At which pressure does AlGaO3 (R32) have a density of 5.217 g/cm³? A deviation of up to 0.008 g/cm³ is accepted. The search uses PBE calculations run in VASP. Runs are possible only at the following settings: 0, 2.5, 5 and 7.5 GPa.

At 0 GPa, the first run gives 5.101 g/cm³. The current value is too low. It is known that pressure raises the density. The next setting is chosen on that basis. The run uses 2.5 GPa. It gives 5.159 g/cm³. The last two results define a straight line. It meets the target near 5.0 GPa. The next run is at 5 GPa, the nearest available setting, and gives 5.216 g/cm³. The target of 5.217 g/cm³ is met within the tolerance. The search stops here.

Every run described above appears in the next table. The order matches the order of the calculations.

```
pressure (GPa)	density (g/cm³)
0	5.101
2.5	5.159
5	5.216
```